**Tuning the mean nearest-neighbour distance of AlBN2 (P-6m2) through the pressure**

Our question concerns AlBN2 (P-6m2): what pressure brings its mean nearest-neighbour distance to 1.6498 Å, give or take 0.0004 Å? To find out, we run PBE+D3(BJ) calculations in VASP 6.6.1. Keep in mind that runs are available only at 0, 1.5, 3 and 4.5 GPa, so the answer has to be one of these values.

A first run at 0 GPa gives a value of 1.6560 Å. Our current result is too high, and we know that pressure usually brings the atoms closer together. This tells us which side of the range to search, and the next run, with 1.5 GPa, gives 1.6527 Å. A straight line through the last two runs reaches the target at about 2.8 GPa. The nearest available setting is 3 GPa, and it gives 1.6497 Å. Since the value now falls within the tolerance, no further runs are needed, and the search finishes after three runs.